## Ga2AsP (Pm): solving for the share of As replaced by Sb that yields a given density

We want to find the share of As replaced by Sb at which Ga2AsP (Pm) has a density of 4.84 g/cm³, give or take 0.01 g/cm³. The runs use r2SCAN in the unnamed code. The settings available for a run are 0, 33.3, 66.7 and 100 %, and nothing in between.

We start at 100 % and get 5.01 g/cm³. With the first run at the end of the range already too high, every remaining candidate lies on one side. The workflow picks 33.3 % and obtains 4.84 g/cm³. Since the value is within the tolerance, the workflow stops at this point.